### The mean nearest-neighbour distance of crystals that contain iron and the search for a match

Can one of 10 crystals that contain iron reach a mean nearest-neighbour distance of 2.28 Å? A match within 0.02 Å counts. We test candidates one after another with PET-OMat-S, run in UPET 0.3.1.

The mean atomic mass of every candidate is already known. The table lists it.

| candidate | mean atomic mass (u) |
|---|---|
| FeNi3Pd3Pt (P-4m2) | 93.28 |
| Al5FeCu4 (P4/mmm) | 44.49 |
| FeSeS (P2/m) | 55.63 |
| MnFeB (P4/nbm) | 40.53 |
| FeNiSn2 (P6/mmm) | 87.99 |
| GaFe2Co3 (P4/mmm) | 59.70 |
| Zn2Fe3Co3C2 (P4mm) | 49.91 |
| Fe2Ni2Pd5Si (P4/mmm) | 78.93 |
| Fe2Pd9Pt (P4/mmm) | 105.38 |
| FeCo3Si3Ge (R3) | 48.69 |

Earlier results for crystals that contain iron show a pattern. Those with a higher mean atomic mass mostly have a larger mean nearest-neighbour distance. This guides the choice of the next candidate.

The search begins with MnFeB. The calculation gives 2.13 Å.

That falls short. Next is FeSeS, whose mean atomic mass is higher at 55.63 u. The calculation yields 2.29 Å.

That matches the target of 2.28 Å. The search ends here, after two runs.